Determination of the strain along [010] under uniaxial stress that gives HfTiSi2 (P2_1/m) a specified density

The search concerns HfTiSi2 (P2_1/m) and asks which strain along [010] under uniaxial stress brings its density to 7.303 g/cm³, within 0.006 g/cm³. The answer is obtained from PBE calculations in CP2K 2026.2. Calculations are available only at -1, 0, +1 and +2 %.

A first calculation at 0 % yields 7.293 g/cm³. Because stretching a crystal usually lowers its density, a value that is too low points to -1 % as the next setting. This run gives 7.322 g/cm³. The target of 7.303 g/cm³ lies between the results for -1 % and 0 %, which are neighbouring settings, but neither result is within the tolerance. The closer of the two is 0 %, with 7.293 g/cm³. Linear interpolation between the two results reaches the target at about -0.3 %.